Which of 10 crystals of space group R3m has a density of 3.1 g/cm³, within 0.1 g/cm³? To answer this, the density of one candidate after another is calculated with PBE+D3(BJ) in VASP.

Each candidate's mean atomic mass, which is already available, is given in the table below.

| candidate | mean atomic mass (u) |
|---|---|
| BiSb3S6 | 76.66 |
| AgAuI2O8 | 57.22 |
| Cd2AsCl | 83.80 |
| NbW3Te4S4 | 106.92 |
| In2PCl | 74.02 |
| In2Sb2Te3Se3 | 109.29 |
| MgSiN2 | 20.10 |
| AlInAs2 | 72.91 |
| Ga2TeSe2 | 85.00 |
| GaSb3Te5S | 110.51 |

Among crystals of space group R3m, a higher mean atomic mass has mostly gone together with a higher density in earlier results, and the search uses this as a guide.

For AlInAs2, the first candidate, the result is 4.7 g/cm³. To bring the value down toward the target, we move to a lower mean atomic mass with AgAuI2O8, whose mean atomic mass is 57.22 u. Its result is 3.0 g/cm³. The result falls within the tolerance, so this crystal is the one sought, found after two runs.